Among 16 crystals that contain boron, which one has a band gap of 1.4 eV, within 0.2 eV? PBEsol calculations in Quantum ESPRESSO 7.5 are run for one candidate at a time.

The mean nearest-neighbour distance of each candidate is known from earlier calculations. The table lists them.

| candidate | structure | mean nearest-neighbour distance (Å) |
|---|---|---|
| Ta2NbB6 | R-3m | 1.9953 |
| BNO4 | I-4 | 1.3951 |
| LiBC | P6_3/mmc | 1.8370 |
| BN | rock salt | 1.7424 |
| ScB3N4 | P-43m | 1.6875 |
| Zr2TaB6 | R-3m | 2.0232 |
| ScBO3 | R-3c | 1.5298 |
| B2AsP | P3m1 | 1.9875 |
| AlGaB2P4 | P-42m | 2.1054 |
| YRu3B2 | P6/mmm | 2.3093 |
| InBPN | R3m | 1.8087 |
| Na2BH4ClO4 | P4/nmm | 1.3732 |
| FePtB2 | Pmc2_1 | 1.9792 |
| YRh3B | Pm-3m | 2.2472 |
| AlBO3 | R-3c | 1.4920 |
| AlBAsN | Pmm2 | 1.8159 |

For crystals that contain boron, earlier results indicate that the band gap is mostly smaller where the mean nearest-neighbour distance is larger. The search uses this to decide which candidate to try.

The search starts with YRh3B. The result is 0.0 eV. Too low. Next is a crystal with a smaller mean nearest-neighbour distance, AlGaB2P4 at 2.1054 Å. Result: 0.6 eV. The last two results, joined by a straight line, point to a mean nearest-neighbour distance of about 1.9163 Å. FePtB2, at 1.9792 Å, is the closest left. It gives 0.0 eV. For FePtB2, the value moved the wrong way. The mean nearest-neighbour distance is not the only factor. The search goes on. Since the value lies below the target, we turn to InBPN, whose mean nearest-neighbour distance is smaller at 1.8087 Å. It gives 0.0 eV. Below the target. A smaller mean nearest-neighbour distance is needed, so ScB3N4 comes next, with 1.6875 Å. Its result is 2.8 eV. A straight line through the last two results puts the target at a mean nearest-neighbour distance of about 1.7481 Å. Of the candidates left, BN comes nearest, with 1.7424 Å. It gives 1.3 eV. That matches 1.4 eV. Search done after six runs.